We want the density of Al2PN (P3m1) to come to 2.777 g/cm³, give or take 0.004 g/cm³, and we look for the biaxial strain in the (0001) plane that does this. Each run is a PBEsol calculation in GPAW. Our choice is restricted to -1, -0.5, 0, +0.5 and +1 %, because these are the only settings at which a run can be done.

We begin with 0 %, which gives 2.737 g/cm³. So far the result is too low. We know that stretching a crystal usually lowers its density, and this tells us which side to move to. The next setting is -0.5 %, and it gives 2.757 g/cm³. Fitting a straight line through the last two results gives about -1.00 %. The next run is at -1 %, as close as we can get, and it gives 2.777 g/cm³. With this, we are within the tolerance of the target, and no further runs are needed.